Target: a bulk modulus of 118 GPa, within 4 GPa, among 10 crystals that contain lithium. Candidates are run one by one with SevenNet-0 in SevenNet 0.13.0. Earlier calculations give the following formation energy for the candidates.

| candidate | structure | formation energy (eV/atom) |
|---|---|---|
| Li4TiNb3 | Im-3m | 0.551 |
| Na2LiSbO4 | P-6m2 | -1.360 |
| Li2CdSnS4 | I-42m | -0.866 |
| Na2Li2TeSe | R3m | -1.022 |
| LiCuAgTeS3I | P1 | -0.374 |
| Li2Ga2TeSe3 | C2 | -0.841 |
| Li7AgO4 | Cm | -1.541 |
| Na3LiTa4O12 | R32 | -2.686 |
| Li8GePbO8 | Amm2 | -1.808 |
| Li2Al2Si3GeO12 | P1 | -2.638 |

The choice is guided by earlier results for crystals that contain lithium: where the formation energy is higher, the bulk modulus is mostly lower. Calculated first, Li4TiNb3 has a bulk modulus of 79 GPa. The result falls short, so the search moves to a lower formation energy: LiCuAgTeS3I (-0.374 eV/atom) yields 27 GPa. For LiCuAgTeS3I, the result moved away from the target. Formation energy does not tell the whole story, so the search continues. To bring the value up, Na3LiTa4O12 follows, whose formation energy of -2.686 eV/atom is lower. Result: 130 GPa. Joining the last two results by a straight line points to a formation energy of about -2.417 eV/atom. Among the rest, Li2Al2Si3GeO12, at -2.638 eV/atom, is closest. Its result is 120 GPa. The match to 118 GPa identifies this crystal as the one sought. Four runs were made in all.